### Search over thickness of a hydrogen-capped film with (11-20) faces for a target minimum direct gap in Si3Ge (R3m)

At what thickness of a hydrogen-capped film with (11-20) faces does the minimum direct gap of Si3Ge (R3m) come to 0.94 eV, within 0.06 eV? To answer this, we ran calculations with PBEsol in VASP at a sequence of settings. Our runs are restricted to 3.9, 5.8, 7.8 and 9.7 Å, which means any answer must come from among these points.

At 5.8 Å, the first calculation returned 1.38 eV. Since the value was above the target and one run alone gave no indication of direction, we tried 3.9 Å next and obtained 2.04 eV. Since the previous step led away from the target, the next run was placed on the opposite side, at 7.8 Å, giving 1.09 eV. Because the last step was too short, we took the next one further in the same direction, to 9.7 Å, and obtained 0.93 eV. That is close enough to the target of 0.94 eV, and no further runs were needed.